# Matching a target maximum zone-centre phonon frequency without LO shift within crystals that contain magnesium

Find one of 11 crystals that contain magnesium whose maximum zone-centre phonon frequency without LO shift is 221.5 cm⁻¹, within 20.0 cm⁻¹. You compute the candidates one after another using PET-MAD-S 1.6 in UPET. The following table shows, for each candidate, the mean nearest-neighbour distance that earlier calculations report.

| candidate | structure | mean nearest-neighbour distance (Å) |
|---|---|---|
| Mg2SeS | R-3m | 2.66 |
| Mg4HgTe5 | R3m | 2.80 |
| Mg5HgTe3S3 | P3m1 | 2.58 |
| Mg2Zn2TeSe3 | P3m1 | 2.54 |
| La2MgCdAg4 | P4/mmm | 3.12 |
| Y3MgN | Pm-3m | 2.64 |
| MgZnHF3 | Cmcm | 1.85 |
| MgAuSn | half-Heusler | 2.79 |
| Mg4SnN4 | P-43m | 2.08 |
| Mg2AuN | R3m | 2.30 |
| SrMgSe2 | R-3m | 2.88 |

The choice follows a trend from earlier results for crystals that contain magnesium. Where the mean nearest-neighbour distance is larger, the maximum zone-centre phonon frequency without LO shift is mostly lower.

1. The search begins with Y3MgN. The calculation yields a maximum zone-centre phonon frequency without LO shift of 337.3 cm⁻¹.
2. The value is too high. Next is MgAuSn, whose mean nearest-neighbour distance of 2.79 Å is larger, and the result is 212.8 cm⁻¹.

The value is close enough to 221.5 cm⁻¹, so this crystal is the answer.